The task is to find which of 10 crystals of three elements has a Young's modulus of 127.05 GPa, within 4.00 GPa. For this, the Young's modulus of one candidate after another is calculated with LDA, using VASP 6.6.1. For each candidate, the volume per atom has been calculated before. The values are as follows.

```
candidate  structure  volume per atom (Å³)
MgSn2Br6       P-31m                  29.4
Ca2MgO3        P-3m1                  11.7
GeSnS2            Cm                  20.9
In2Ni3Au      P6/mmm                  15.8
AlNi2W       Heusler                  12.2
Al3As2P        I-4m2                  21.7
Ca3Tl2Cd       P-3m1                  26.1
Al2SbAs          R3m                  25.6
GaIn2P3         Imm2                  23.0
ScInN2          P3m1                  14.4
```

From earlier results it is known that, for crystals of three elements, the Young's modulus is mostly lower when the volume per atom is larger. This rule, which is limited to crystals of three elements, is followed here.

First, GaIn2P3 is calculated, and a value of 101.06 GPa is found.

A smaller volume per atom should bring the value up, so GeSnS2 is chosen, with 20.9 Å³. Its result is 85.08 GPa.

For GeSnS2, the result moved away from the target rather than towards it. It can be seen that volume per atom is not the only thing that matters. The search is therefore carried on. A smaller volume per atom should bring the value up, so In2Ni3Au is chosen, with 15.8 Å³. Its result is 130.69 GPa.

This crystal is therefore the one that was looked for, and the search is complete.